We want the pressure that brings the mean nearest-neighbour distance of SrCu2O3 (Cmmm) to 1.986 Å, allowing 0.001 Å either way. Calculations with LDA in SIESTA settle this. The workflow supports runs at 0, 1.5, 3 and 4.5 GPa and at no other settings.

To begin with, we calculate at 0 GPa and get 1.995 Å.

The value so far is too high. Since pressure usually brings the atoms closer together, the next setting to try is 3 GPa, which gave 1.986 Å. We have our answer: 3 GPa, with a result of 1.986 Å. That took two runs.